## Screening crystals that contain aluminium by effective hole mass

The task is to find, among 11 crystals that contain aluminium, a crystal whose effective hole mass is 0.12 mₑ to within 0.02 mₑ. I run rSCAN calculations in GPAW for one candidate after another.

The table shows the minimum direct gap of the candidates, taken from earlier calculations.

| candidate | minimum direct gap (eV) |
|---|---|
| AlIn2As3 (I-4m2) | 0.8 |
| Al2Ga2AsP3 (Pm) | 1.7 |
| Al2GaInN4 (P3m1) | 1.7 |
| AlGa2SbAs2 (I-4m2) | 0.7 |
| AlN (wurtzite) | 5.0 |
| YAlN2 (P3m1) | 3.0 |
| AlP (zinc blende) | 3.9 |
| AlBSbP (P3m1) | 1.4 |
| Al3AsP2 (P3m1) | 2.9 |
| Al6SbAs2P3 (P3m1) | 0.9 |
| Al5GaAs6 (Pmm2) | 1.8 |

Earlier results on crystals that contain aluminium link a larger minimum direct gap to a larger effective hole mass in most cases, and I rely on that when picking candidates.

For Al2GaInN4, the first crystal I calculate, the result is 0.71 mₑ.

Since the value is too high, I choose a crystal with a smaller minimum direct gap, namely AlGa2SbAs2 at 0.7 eV. Its result is 0.13 mₑ.

This candidate is the one I wanted, found after two runs.